# Target minimum direct gap within a group of crystals with the wurtzite structure

Search over 10 crystals with the wurtzite structure for a minimum direct gap of 2.74 eV, within 0.10 eV. Method: RPBE. Program: SIESTA. One candidate per run. From earlier calculations, the candidates have the following values of mean nearest-neighbour distance.

```
candidate,mean nearest-neighbour distance (Å)
GaP,2.42
SiC,1.91
AlSb,2.72
ZnTe,2.71
MgTe,2.85
BN,1.57
AlN,1.91
CdTe,2.89
MgO,2.03
GaN,1.99
```

For crystals with the wurtzite structure, earlier results indicate that the minimum direct gap is mostly smaller where the mean nearest-neighbour distance is larger. The search uses this to decide which candidate to try.

Starting with BN gives a minimum direct gap of 8.33 eV. Too high, so the search moves to a larger mean nearest-neighbour distance. AlSb has 2.72 Å and gives 1.04 eV. By a straight line through the two latest results, the target lies near a mean nearest-neighbour distance of 2.45 Å. GaP is closest among the rest, at 2.42 Å, and gives 1.35 eV. That is too low. So the next candidate has a smaller mean nearest-neighbour distance: MgO, with 2.03 Å. It gives 3.19 eV. The search ended without a match after four runs. The results so far and the search rule place the wanted mean nearest-neighbour distance between 2.03 Å and 2.42 Å. None of the untried candidates falls in that range. The closest result was that of MgO, with 3.19 eV.